Calculations with PET-OMat-S in UPET are used to answer one question: at which strain along [100] under uniaxial stress does HfTi2WO8 (Cmmm) reach a volume per atom of 11.525 Å³, within 0.010 Å³? Only a fixed set of settings can be run: -3, -2, -1 and 0 %.

Our first run is at 0 %. It yields 11.608 Å³. Here the result is too high. Since stretching a crystal usually gives it more volume, we can tell where to look rather than guess. The next run uses -1 %, and it yields 11.522 Å³. This meets the target of 11.525 Å³ within the tolerance. The search took two runs. If we interpolate between the runs, 11.525 Å³ is reached exactly at roughly -0.97 %.